Question: which of the 15 crystals that contain oxygen has a band gap of 2.27 eV, within 0.20 eV? I calculate the band gap with LDA in ABINIT, one candidate at a time. Earlier calculations give the following mean nearest-neighbour distance for the candidates:

```
candidate                  mean nearest-neighbour distance (Å)
PbTiO3 (cubic perovskite)                                 2.10
SrWO4 (I4_1/a)                                            1.90
Li8TiO6 (P6_3cm)                                          1.87
MoPbO4 (I4_1/a)                                           1.90
HfPbSO2 (P4/mmm)                                          2.29
NaTaO3 (P4/mbm)                                           2.06
BPO4 (P3_121)                                             1.46
ZrTiCd2S2O4 (I4mm)                                        2.11
HgPbO2 (R-3m)                                             2.08
BaMoO4 (I4_1/a)                                           1.92
BaSnO3 (cubic perovskite)                                 2.21
Sr3ZnO4 (Pm-3m)                                           2.45
GeCO4 (F-43m)                                             1.42
BaTiO3 (cubic perovskite)                                 2.13
BaHgO2 (R-3m)                                             2.11
```

In earlier results for crystals that contain oxygen, mean nearest-neighbour distances and band gaps mostly move in opposite directions, a larger mean nearest-neighbour distance with a smaller band gap. That guides which candidate I try.

The first crystal I calculate is BaSnO3, with a band gap of 1.02 eV.

That is below the target. I move to a smaller mean nearest-neighbour distance and take HgPbO2 (2.08 Å), which gives 0.95 eV.

HgPbO2 does not follow the guide: its result is further off. So mean nearest-neighbour distance is not the only thing that matters, and I continue. Since the value is too low, I pick SrWO4, whose mean nearest-neighbour distance is smaller at 1.90 Å. Result: 4.47 eV.

Drawing a straight line through the last two points, I expect the target near a mean nearest-neighbour distance of 2.01 Å. I take NaTaO3 (2.06 Å) and get 2.35 eV.

This is the crystal I was looking for, and the search ends after four runs.